**Selection of a crystal with a target formation energy from crystals that contain tantalum**

From a set of 11 crystals that contain tantalum, a crystal with a formation energy of -0.37 eV/atom, allowing a deviation of 0.06 eV/atom, is to be found. Each candidate is calculated individually in GPAW 26.7.0 at the PBEsol level.

Below, each candidate is listed with its mean nearest-neighbour distance from earlier calculations.

| candidate | mean nearest-neighbour distance (Å) |
|---|---|
| TiTaAl4 (Amm2) | 2.712 |
| Ta2NbVO8 (Cmm2) | 1.995 |
| Ta3NbC2 (C2/m) | 2.178 |
| Ti3Ta2Al11 (P4mm) | 2.751 |
| K4TaGaCl12 (R-3m) | 2.531 |
| Ta2Mo (P-3m1) | 2.754 |
| TaAs (I4_1md) | 2.597 |
| TaN (P-62m) | 2.078 |
| TiTaAlC (P-6m2) | 2.301 |
| TaNbCS (Imm2) | 2.319 |
| Ta2NbW3 (Cmm2) | 2.739 |

Among crystals that contain tantalum, earlier results show that the formation energy is mostly higher where the mean nearest-neighbour distance is larger. The candidates are chosen with this in mind. The first candidate is TaN, for which a formation energy of -1.33 eV/atom is obtained. This result is below the target, so a crystal with a larger mean nearest-neighbour distance is taken next: K4TaGaCl12, whose mean nearest-neighbour distance is 2.531 Å. It gives -1.65 eV/atom. Contrary to expectation, K4TaGaCl12 gives a value further from the target. This indicates that the mean nearest-neighbour distance is not all that counts, and further candidates are considered. A larger mean nearest-neighbour distance is sought in the next candidate because the last result lies below the target. This leads to Ta2Mo, with 2.754 Å, which gives -0.09 eV/atom. A linear estimate from the last two results places the target near a mean nearest-neighbour distance of 2.714 Å. The closest remaining candidate is TiTaAl4, at 2.712 Å, which yields -0.34 eV/atom. The target is thereby met within the tolerance, and this crystal is taken as the one looked for.